For As2SeS2 (single layer), the ionisation energy is to be brought to 5.80 eV within 0.01 eV by choosing the biaxial strain in its plane. Runs use PBE in GPAW 26.7.0. No setting other than -2, -1, 0, +1 and +2 % can be run.

The search begins at 0 %, which gives 5.71 eV. The value is below the target. With only one run the direction is unclear, so -1 % is tried next, giving 5.66 eV.

The last two runs, joined by a straight line, point to about +1.8 %. The run is made at +2 %, the nearest setting, and gives 5.80 eV. That is within the tolerance, so the search ends here.